This search looks for the biaxial strain in the (0001) plane at which the band gap of MgSnO3 (R-3) comes to 2.86 eV, within 0.01 eV, using PBEsol in GPAW 26.7.0. Only the settings -1.5, -1, -0.5 and 0 % are available for runs.

At 0 %, the first calculation yields 2.73 eV. Because the first run already sits at an extreme setting and its value is too low, the search can only move in one direction. The next run takes −1 % and yields 2.84 eV. The last step moved in the right direction but not far enough, so the next run goes further, to −1.5 %. It gives 2.90 eV. The target of 2.86 eV lies between the results for −1.5 % and −1 %, which are neighbouring settings, but neither result falls within the tolerance. The closest is −1 %, with 2.84 eV. A straight line between the two results reaches the target at about −1.17 %.